The task was to find the shear strain between [001] and [110] that brought the Fermi velocity of Al (fcc) to 14.78 ×10⁵ m/s, within 0.01 ×10⁵ m/s. Each run was a PBEsol calculation done in the unnamed plane-wave code. We could only run calculations at 0, +1.12, +2.25 and +3.38 %, so we limited the search to these settings.

As a starting point we chose 0 %. The result was 14.91 ×10⁵ m/s.

We had started at one end of the range, and the result there was already too high. Because no setting lay further out on that side, the search could only continue in the other direction. The next run used +1.12 % and returned 14.86 ×10⁵ m/s.

We drew a straight line through the last two results. It crossed the target at about +2.9 %, so we ran the nearest available setting, +3.38 %, and got 14.71 ×10⁵ m/s.

A straight line through the last two runs reached the target at about +2.3 %. The nearest setting available was +2.25 %, which gave 14.78 ×10⁵ m/s.

The value lay within the tolerance, and the search was complete after four runs.